## Searching films with (11-20) faces for a target electron affinity

Which of these 13 films with (11-20) faces has an electron affinity of 3.23 eV, within 0.08 eV? I calculate the electron affinity one candidate at a time, with HSEsol in VASP 6.6.1. The structures were relaxed beforehand with PBEsol. Known band gaps of the candidates, from earlier calculations:

```
candidate	crystal structure	film	band gap (eV)
NaBeAs(11-20)	P6_3/mmc	5.7 Å	1.927
SnPbTeSe(11-20)	R3m	6.6 Å	0.649
VInC2(11-20)	R3m	6.8 Å	0.893
Si5Sn(11-20)	P3m1	7.9 Å, H-capped	1.745
Zn3CdO4(11-20)	P3m1	8.2 Å	2.406
ScCuS2(11-20)	P3m1	7.4 Å	2.452
In20As3P15N2(11-20)	–	10 Å, N at the surface	1.392
YCuSO(11-20)	R3m	7.6 Å	2.830
Al2CO(11-20)	P-6m2	8.6 Å	3.241
Al2SbP(11-20)	P3m1	4.1 Å	2.349
MgZnTe2(11-20)	R3m	8.8 Å	2.916
Si3Sn(11-20)	R3m	8.1 Å, H-capped	1.716
CdHgSeS(11-20)	R3m	8.5 Å	1.817
```

My choice follows earlier results for films with (11-20) faces, in which the electron affinity is mostly smaller where the band gap is larger.

1. The first calculation, for Zn3CdO4(11-20), gives 4.60 eV.
2. The result is above the target, so the next pick has a larger band gap. That is Al2CO(11-20), with 3.241 eV, and it gives 2.52 eV.
3. A linear estimate gives a band gap of about 2.956 eV. Among the remaining candidates, MgZnTe2(11-20) is closest with 2.916 eV. It gives 3.20 eV.

So this is the one, and I stop here.